### Search over share of Sn replaced by Si for a target density of states near the Fermi level of Sn (I4_1/amd)

Target: a density of states near the Fermi level of 0.342 states/eV per atom (within 0.007 states/eV per atom) for Sn (I4_1/amd). The share of Sn replaced by Si is varied and each setting is calculated with rSCAN in GPAW. Calculations are available only at 0, 25, 50, 75 and 100 %.

Starting at 50 %, the run gives 0.362 states/eV per atom. Too high so far. A second run at 75 % fixes the direction and gives 0.343 states/eV per atom. The result lies within the tolerance, and the search stops here.